The task: among 15 crystals of space group Cmmm, find a crystal with a Young's modulus of 100.2 GPa, within 8.0 GPa. MACE 0.3.16 with MACE-MPA-0 calculates one candidate after another.

We know the volume per atom of each candidate from earlier calculations, and the table shows these values.

| candidate | volume per atom (Å³) |
|---|---|
| NbMnO4 | 11.90 |
| SnPb3S4 | 26.72 |
| NbCrO4 | 11.34 |
| TiNbPd14 | 15.43 |
| Fe4Ni3Pt | 12.12 |
| GaFe2B2 | 8.98 |
| HfTaO4 | 12.36 |
| TaAlO4 | 10.62 |
| ZrSiO4 | 10.55 |
| CoPdIr2Si8 | 15.08 |
| SrCaFe4As4 | 17.41 |
| TiNbS4 | 20.09 |
| La3TiAl2O9 | 11.51 |
| Cr2SO9 | 12.45 |
| Ru3WO8 | 11.21 |

To choose among the candidates, the search uses what earlier results show for crystals of space group Cmmm, namely that a larger volume per atom mostly comes with a lower Young's modulus.

1. The search starts with GaFe2B2, whose Young's modulus comes out as 256.8 GPa.
2. Too high, so we pick a crystal with a larger volume per atom, namely TiNbS4 at 20.09 Å³. It yields 97.7 GPa.

The crystal thus fulfils the condition, and the search ends after two runs.